Target: a degree of spin polarisation near the Fermi level of 58 %, within 2 %, among 11 crystals of space group Pm-3m. Candidates are computed one by one using PBE in FLEUR MaX-R8.1. Prior to these runs, each structure was relaxed with PBEsol. Each candidate with its known mean atomic mass:

| candidate | mean atomic mass (u) |
|---|---|
| GaFe3C | 50 |
| Co4N | 50 |
| Mn3PdN | 57 |
| ZnFe3C | 49 |
| Fe4N | 47 |
| Cr4CN3 | 33 |
| Fe3PdN | 58 |
| Mn3AlC | 41 |
| MgCo3C | 43 |
| ErRh3C | 98 |
| DyRh3C | 97 |

Among crystals of space group Pm-3m, a higher mean atomic mass has mostly gone with a higher degree of spin polarisation near the Fermi level in earlier results. The choice follows this.

For Mn3PdN, the first candidate, the result is 13 %. Too low. Next is ErRh3C, with the higher mean atomic mass of 98 u, giving 91 %. Since the value is too high, we pick Fe3PdN with its lower mean atomic mass (58 u) and obtain 58 %. That matches 58 % within tolerance, and this crystal is the one looked for, found after three runs.